Picking out a crystal with the right maximum zone-centre phonon frequency without LO shift from crystals of space group P6_3/mmc

We have 13 crystals of space group P6_3/mmc, and we want to find one with a maximum zone-centre phonon frequency without LO shift of 236 cm⁻¹, within 20 cm⁻¹. The maximum zone-centre phonon frequency without LO shift is calculated with PBEsol in VASP, one candidate at a time.

Before we start, it helps to look at the known mean atomic mass of each candidate, listed below.

```
candidate  mean atomic mass (u)
Mg2Sn                      55.8
NaHgSb                    115.1
Sn                        118.7
Ti3AlN2                    33.1
Pd                        106.4
Ag3Pt                     129.7
NbMnC2                     43.0
Ir2CS                     107.1
Hf2AlC                     99.0
Zr2SN2                     48.5
ScInCd2O5                  51.6
KLiO2                      19.5
Ga2CS                      45.9
```

Earlier calculations on crystals of space group P6_3/mmc show a trend that guides our choice: crystals of this kind with a higher mean atomic mass mostly have a lower maximum zone-centre phonon frequency without LO shift.

We begin the search with NaHgSb. The result is 152 cm⁻¹.

Too low. So the next pick has a lower mean atomic mass. Pd, with 106.4 u, gives 229 cm⁻¹.

Because this result is within the tolerance, this crystal is the one we were looking for.